### Screening crystals that contain aluminium for a given value of minimum direct gap

Among 12 crystals that contain aluminium, the aim is to find a crystal with a minimum direct gap of 1.717 eV, within 0.200 eV. The calculations use SCAN in GPAW 26.7.0 and treat one candidate at a time. For every candidate, the mean atomic mass is known in advance. The values are as follows.

```
candidate      structure  mean atomic mass (u)
AlGaAsP             Pmm2                  50.7
LiAlGe      half-Heusler                  35.5
GaAlAs2              R3m                  61.6
GaAlN2              P3m1                  31.2
Al3BSb2As2          Pmm2                  60.6
NaAlO2          P6_3/mmc                  20.5
TiAlIrRu           F-43m                  92.0
Al2GaInSb4            Cm                  90.7
AlGaIn2N4           P3m1                  47.8
Al3As2P            I-4m2                  43.6
AlN             wurtzite                  20.5
AlF3           ReO3 type                  21.0
```

Since earlier results for crystals that contain aluminium show that those with a higher mean atomic mass mostly have a smaller minimum direct gap, the mean atomic mass of each candidate offered a guide to where its minimum direct gap would lie.

1. The search starts with AlN, which gives a minimum direct gap of 4.936 eV.
2. With the value too high, a candidate with a higher mean atomic mass follows. AlGaAsP, whose mean atomic mass is 50.7 u, gives 1.762 eV.

This matches the target of 1.717 eV, so the search stops with this crystal.